Which of 8 crystals of space group R-3m has a minimum direct gap of 3.253 eV, to within 0.100 eV? We calculate the minimum direct gap with rev-vdW-DF2 in VASP, one candidate at a time.

Earlier calculations give the following values of formation energy for the candidates.

| candidate | formation energy (eV/atom) |
|---|---|
| GeBi2As2I2 | -0.2580 |
| Zn3CdCl8 | -1.2241 |
| Pb4Bi2Te2S5 | -0.5344 |
| BTe | 0.1876 |
| Pb4Sb2Te2S5 | -0.4925 |
| Pb4As2Te2S5 | -0.4295 |
| CdSnF4 | -2.2919 |
| MgHgO2 | -1.6890 |

Earlier results for crystals of space group R-3m show that those with a higher formation energy mostly have a smaller minimum direct gap. We use this to guide the choice. Our first candidate, GeBi2As2I2, has a minimum direct gap of 0.170 eV. Since we are below the target, we choose a crystal with a lower formation energy. MgHgO2, at -1.6890 eV/atom, gives 2.275 eV. Too low, then, and so the next candidate should have a lower formation energy. We take CdSnF4 (-2.2919 eV/atom) and find 3.191 eV. The search is finished, since this crystal comes close enough to 3.253 eV. It took three runs.